The task is to find the biaxial strain in the (100) plane at which the band gap of Hf2SiSnO8 (I-4m2) reaches 4.2 eV, within 0.1 eV. This is determined by calculations with r2SCAN in the unnamed code. Settings other than 0, +1.5, +3 and +4.5 % cannot be run.

The search starts at +3 %, with a result of 3.6 eV.

The result falls short of the target. A second run at +1.5 %, needed to establish the direction, yields 3.8 eV.

Direction correct, step insufficient. The next run at 0 % gives 4.2 eV.

The result is within the tolerance, so no further runs are needed. Total: three runs.